## Adjusting share of Ge replaced by Si to set the density of FeRhGe (P-62m)

For FeRhGe (P-62m), the share of Ge replaced by Si giving a density of 8.496 g/cm³, within 0.060 g/cm³, was sought. The runs used PBEsol in GPAW. Runs were available for 0, 33.3, 66.7 and 100 %, and only for these.

The search began at 0 %, which gave 9.272 g/cm³.

Next came 33.3 %, which gave 8.834 g/cm³. It was chosen because the first run, made at an extreme setting, had given a value that was too high, leaving settings on one side only.

From the last two runs, a linear estimate placed the target near 59 %. Since 66.7 % was the closest available setting, it was used, giving 8.457 g/cm³.

The result lay within the tolerance of the target, so no further runs were made.